Which biaxial strain in the (0001) plane gives LaCoO3 (R-3c) a strain normal to the plane of 0.357 %, within 0.080 %? To find out, we ran r2SCAN calculations in VASP 6.6.1 at several settings. The calculations are restricted to the following settings: -1, -0.5, +0.5 and +1 %.

The first run, at +1 %, gives −0.776 %. With the value too low, the choice of the next setting follows from the fact that a crystal that is stretched in a plane usually gets thinner across it. Accordingly, +0.5 % is tried next, and it yields −0.392 %. Based on a linear estimate through the last two runs, the target should lie at about −0.48 %. At −0.5 %, the nearest available setting, the result is 0.400 %. Since this matches the target of 0.357 % within the tolerance, no further runs are needed.